**Screening of crystals that contain zinc by Young's modulus**

A crystal with a Young's modulus of 26.6 GPa, to within 3.0 GPa, is to be found among 12 crystals that contain zinc. Each candidate is calculated in turn with PBE in the unnamed plane-wave code. The formation energy of each candidate, known from earlier calculations, is listed in the following table.

```
candidate   structure  formation energy (eV/atom)
Zn2CdSb2P4      P-42m                       0.165
Zn2SiSnO6          Cm                      −1.687
Mg3ZnSe3S         R3m                      −1.143
ZnHgO2           P3m1                      −0.739
MgZn2Cd3O6       P3m1                      −1.365
Zn3Sb2P4        P-43m                       0.170
MgZnSi2O6          R3                      −2.401
ZnBe3Se3S         R3m                      −0.796
ZnIn2Se4          I-4                      −0.600
Mg2Zn3CdO6         C2                      −1.731
ZnGeAs2         I-42d                      −0.164
ZnCd2Se2S       I-4m2                      −0.656
```

In the earlier results for crystals that contain zinc, the Young's modulus was mostly lower for crystals whose formation energy is higher. This trend guided the order in which candidates were examined. The first candidate is Zn2SiSnO6, and its Young's modulus comes out as 95.7 GPa. The last value lies above the target. Moving to a higher formation energy, ZnHgO2 (−0.739 eV/atom) is calculated, and 56.9 GPa is obtained. A straight line through the last two results puts the target at a formation energy of about 0.001 eV/atom. Of the remaining candidates, Zn2CdSb2P4 comes closest (0.165 eV/atom), and it gives 27.8 GPa. The target 26.6 GPa is thereby met, so this crystal was taken as the one looked for.